## Tuning SrO2 (Cmcm) to a set volume per atom through the biaxial strain in the (001) plane

Target: a volume per atom of 17.474 Å³ for SrO2 (Cmcm), within 0.060 Å³. The biaxial strain in the (001) plane is varied. Runs use OFR2 in VASP. Runs are available only at -1, 0, +1 and +2 %.

The search starts at 0 %. The result is 17.070 Å³.

The value so far is too low. Since stretching a crystal usually gives it more volume, the next setting is +2 %. It gives 17.632 Å³.

A linear estimate from the last two runs puts the target at about +1.4 %. The next run is at +1 %, the nearest setting. Result: 17.350 Å³.

The search ends without a match. +1 % and +2 % are neighbours, and 17.474 Å³ falls between their results. Neither is close enough. Closest: +1 % at 17.350 Å³. Linear interpolation puts the target near +1.4 %.